The biaxial strain in the (10-10) plane is sought at which Li2TaNbO6 (R-3) has a volume per atom of 11.162 Å³ within 0.030 Å³. Each run is a PBE calculation in VASP. Settings other than -2, -1, 0, +1 and +2 % are not available.

The first run, at 0 %, gives 10.856 Å³.

So far the value is too low, and stretching a crystal usually gives it more volume. This points to +2 %, which gives 11.166 Å³.

The result is within the tolerance, so the search stops here, after two runs.